Calculations with CHGNet 0.3.0 in the chgnet package were used to establish at which strain along [1-100] under uniaxial stress the transverse strain of HfNbCN (R3m) comes to -0.53 %, with a tolerance of 0.10 %. Only the settings -3, -1.5, +1.5 and +3 % can be used for the runs.

The first run, at +3 %, gave -1.17 %.

It is known that a crystal that is stretched in one direction usually shrinks across it. Because the current value is too low, +1.5 % was chosen next, and it yielded -0.58 %.

The required value of -0.53 % is reproduced within the tolerance. No further settings were tried.